In this section, the strain along [010] under uniaxial stress was sought at which the mean nearest-neighbour distance of CaMg3Se4 (Cm) reached 2.5782 Å to within 0.0007 Å. The runs were made with r2SCAN+D3(BJ) in the unnamed plane-wave code. Calculations could be performed at -3.6, -2.4, -1.2 and 0 %, and at these settings alone.

Starting at 0 %, the calculation gave 2.5847 Å.

So far the result had been too high. It is known that stretching a crystal usually moves its atoms apart. The search therefore moved to -2.4 %, and this gave 2.5797 Å.

A straight line through the last two runs reached the target at about -3.1 %. The nearest available setting was -3.6 %, which gave 2.5764 Å.

The results for -3.6 % and -2.4 %, two neighbouring settings, bracketed the target of 2.5782 Å without either lying within the tolerance, so no setting was found. The closest result, 2.5797 Å, came from -2.4 %. A linear estimate put the crossing at about -2.9 %.